This entry searches 13 films that contain phosphorus for one with an electron affinity of 4.21 eV, within 0.07 eV. Each candidate is calculated in turn with HSE06@PBE in GPAW. Before these calculations, all structures had been relaxed with PBEsol. The band gap of each candidate comes from earlier calculations and is collected in the following table.

| candidate | crystal structure | film | band gap (eV) |
|---|---|---|---|
| AlGaPN(010) | Cm | 3.5 Å | 3.630 |
| ZnSnP2(110) | I-42d | 8.0 Å | 1.317 |
| AlIn3P4(11-20) | P3m1 | 8.1 Å | 2.445 |
| Ga3AsP2(110) | Cmc2_1 | 3.8 Å | 2.882 |
| Al2InP3(11-20) | P3m1 | 4.0 Å | 2.861 |
| NaLaCd4P4(100) | P2/m | 14.0 Å | 1.629 |
| Al2AsP(11-20) | R3m | 17.7 Å | 1.656 |
| Zn2PI(11-20) | P3m1 | 8.1 Å | 2.835 |
| Al3Ga2AsP4(010) | Cm | 5.8 Å | 1.058 |
| AlGa2P3(100) | Imm2 | 3.9 Å | 2.789 |
| Al5As2P3(010) | Imm2 | 9.8 Å | 1.623 |
| Na2PS3(110) | C2/m | 16.7 Å | 3.939 |
| AlInP2(010) | Cm | 6.0 Å | 1.913 |

In earlier results for films that contain phosphorus, the ones with a larger band gap mostly had a smaller electron affinity. This serves as a guide for the search.

Starting with Ga3AsP2(110), the calculation gives 3.27 eV.

To bring the value up, a crystal with a smaller band gap is needed. AlInP2(010), with a band gap of 1.913 eV, gives 4.12 eV.

A linear estimate from the last two results points to a band gap of about 1.810 eV. Al2AsP(11-20), at 1.656 eV, is the nearest of those left, and its result is 4.23 eV.

So this is the crystal in question, and the search stops after three runs.